## The strain along [100] under uniaxial stress at which WP2 (C2/m) attains a specified mean nearest-neighbour distance

At which strain along [100] under uniaxial stress does the mean nearest-neighbour distance of WP2 (C2/m) reach 2.392 Å, within 0.001 Å? This is determined here through PET-OMat-S calculations in UPET 0.3.1. The runs were restricted to -2.25, -1.5, -0.75 and 0 %, and no other settings can be evaluated.

The first run, at 0 %, gives 2.404 Å.

At this stage the result is too high. It is known that stretching a crystal usually moves its atoms apart. The search therefore moves to −0.75 %, where the value is 2.399 Å.

On a linear estimate from the last two runs, about −1.80 % is required. The run at −1.5 %, closest to this, gives 2.392 Å.

The value is sufficiently close to the target of 2.392 Å, and the search is complete after three runs.